**Search over share of Se replaced by S for a specified lattice parameter a of CdHgTeSe (R3m)**

The task is to find the share of Se replaced by S at which the lattice parameter a of CdHgTeSe (R3m) reaches 4.357 Å, to within 0.005 Å. Calculations with Stillinger-Weber in LAMMPS 22 Jul 2025 are used to answer it. Only the settings 0, 33.3, 66.7 and 100 % are available for calculation.

A first calculation at 33.3 % yields 4.420 Å. The value is above the target. With only one point the direction is unknown, so we tried 66.7 %, which gives 4.389 Å. That was in the right direction but short of the target. Going further, to 100 %, gives 4.356 Å. The result is within tolerance of the target of 4.357 Å, and the search closes here. Interpolated between runs, the setting for exactly 4.357 Å is approximately 99.0 %.